# Finding the biaxial strain in the (0001) plane at which SrMg2As2 (P-3m1) reaches a set volume per atom

Which biaxial strain in the (0001) plane brings the volume per atom of SrMg2As2 (P-3m1) to 24.811 Å³, within 0.050 Å³? Calculations with PET-OMat-S, done in UPET 0.3.1, settle this. The available settings are -3, -2, -1 and 0 %. No other setting can be run.

At 0 %, the first run gives 25.546 Å³.

The value so far is too high. Since stretching a crystal usually gives it more volume, the next setting is -2 %. It gives 24.819 Å³.

This is close enough. The search stops.